### Matching a target Debye temperature within a set of crystals that contain iron

This search asks which of 10 crystals that contain iron reaches a Debye temperature of 293.47 K, with a tolerance of 9.00 K. The calculations use MACE-MPA-0 in MACE 0.3.16 and treat the candidates one by one. We can draw on earlier calculations here, since they give the mean nearest-neighbour distance of every candidate. The table that follows summarizes them.

| candidate | mean nearest-neighbour distance (Å) |
|---|---|
| CrFeNiPt (Pmm2) | 2.520 |
| MnFe2CoB2 (Fmm2) | 2.124 |
| MnFe2Co2Ni7 (P-4m2) | 2.492 |
| MnFe2Co2Ni7 (P2/m) | 2.494 |
| FeCo5Pt6 (Cmmm) | 2.667 |
| MnFeNiPt (Pmmm) | 2.629 |
| FeCo2Ni4Pd (P-4m2) | 2.509 |
| FeNiO2 (P4/mmm) | 2.155 |
| Fe2Ni3Pt3 (C2/m) | 2.576 |
| FeSn2 (P4/mmm) | 2.753 |

To choose among the candidates, we rely on earlier results for crystals that contain iron. In those, a larger mean nearest-neighbour distance has mostly been accompanied by a lower Debye temperature.

1. We begin with FeNiO2, whose Debye temperature comes out as 527.27 K.
2. This is too high, so we next try a crystal with a larger mean nearest-neighbour distance: CrFeNiPt, whose mean nearest-neighbour distance is 2.520 Å. It gives 386.42 K.
3. From a linear estimate based on the last two results, the target lies at a mean nearest-neighbour distance of about 2.761 Å. Among those left, FeSn2 is nearest (2.753 Å) and gives 219.86 K.
4. Estimate by straight line: mean nearest-neighbour distance ≈ 2.650 Å. Next FeCo5Pt6 (2.667 Å): 365.63 K.

At this point the search has come to an end without a match. Judging from the results so far and the rule that guided the search, the crystal we are looking for should have a mean nearest-neighbour distance between 2.667 Å and 2.753 Å. However, none of the candidates we have not yet tried falls in that range, so there is nothing left to test. The closest result we obtained was that of FeCo5Pt6, at 365.63 K, after four runs in total.